The question is which of 14 crystals of space group P4/mmm has a maximum zone-centre phonon frequency without LO shift of 333.5 cm⁻¹, within 50.0 cm⁻¹. The maximum zone-centre phonon frequency without LO shift was calculated for one candidate at a time, with AM05 in VASP. For each candidate, the volume per atom from earlier calculations is as follows.

| candidate | volume per atom (Å³) |
|---|---|
| TiGe2SnO6 | 12.2 |
| GaH2F | 11.5 |
| AgAu | 16.7 |
| MgIn | 22.5 |
| Ca2TiSnO6 | 12.3 |
| TiRu2Mo | 14.2 |
| SrMgTe2 | 32.0 |
| TiTaRu2 | 14.7 |
| ScH2F | 15.2 |
| AlCu2W | 12.9 |
| TaNb | 18.0 |
| Ga2PdPt | 14.5 |
| HfNb3 | 18.6 |
| In2Pd | 20.8 |

The choice of the next candidate is guided by earlier results for crystals of space group P4/mmm, in which a larger volume per atom mostly coincided with a lower maximum zone-centre phonon frequency without LO shift.

The calculation for In2Pd, the first candidate, gives 174.9 cm⁻¹.

Too low, so HfNb3 was next, as its volume per atom of 18.6 Å³ is smaller. The result was 204.7 cm⁻¹.

That is too low, so the next candidate should have a smaller volume per atom: AgAu, at 16.7 Å³. It gave 164.5 cm⁻¹.

The result for AgAu moved away from the target, against the rule of thumb, so the volume per atom is evidently not all that counts. Since the result is below the target, I chose a crystal with a smaller volume per atom, namely TiTaRu2 (14.7 Å³), which gave 279.0 cm⁻¹.

Draw a straight line through the last two points. It reaches the target at a volume per atom of roughly 13.7 Å³. TiRu2Mo, at 14.2 Å³, is the closest match left. It gives 284.9 cm⁻¹.

This crystal is therefore the one that was sought.